The question here is which biaxial strain in the (001) plane brings the density of ZrO2 (P4_2/nmc) to 5.88 g/cm³, with a tolerance of 0.02 g/cm³. The runs were done with vdW-DF-cx in SIESTA. Runs are possible only at the following settings: -2, -1, 0, +1 and +2 %.

The first run, at -2 %, gives 6.27 g/cm³. Our value is too high. It is known that stretching a crystal usually lowers its density. Following that, we try -1 % and obtain 6.17 g/cm³. A linear estimate from the last two runs puts the target near +1.9 %. We run at +2 %, the closest setting available, and get 5.88 g/cm³. This meets the target of 5.88 g/cm³ within the tolerance, so no further runs are needed. In total the search took three runs.

All of the runs mentioned so far are collected below in the order they were made.

| strain (%) | density (g/cm³) |
|---|---|
| -2 | 6.27 |
| -1 | 6.17 |
| 2 | 5.88 |